Finding the biaxial strain in the (001) plane that gives AlGa5P6 (Cm) a target in-plane stress

We look for the biaxial strain in the (001) plane at which AlGa5P6 (Cm) has an in-plane stress of 1.944 GPa, within 0.400 GPa, and run PET-OMAD-S+D3(BJ) calculations in UPET to find it. The data set contains runs at -2, -1, +1 and +2 % only.

The first run, at -1 %, gives -1.895 GPa. The current value is too low, and more stretching needs more tensile stress. The search therefore continues with +2 %, where it finds 3.478 GPa. A straight line through the two latest runs hits the target at roughly +1.1 %. At +1 %, the nearest available setting, the result is 1.789 GPa. The target, 1.944 GPa, is reached within the tolerance, and the search stops.